To find the biaxial strain in the (001) plane at which the in-plane stress of NaFeAs (P4/nmm) comes to 1.54 GPa within 0.30 GPa, we ran PBEsol calculations in VASP. Runs were only possible at -2.4, -1.2, +1.2 and +2.4 %.

Starting at +2.4 %, we obtained 2.96 GPa. Because more stretching needs more tensile stress and the last result was too high, the next setting followed directly: -1.2 %. Its run gave -1.63 GPa.

Drawing a straight line through the last two results put the target near +1.3 %. The closest setting we could use was +1.2 %. It gave 1.53 GPa. That result met the target of 1.54 GPa, and no further runs were made.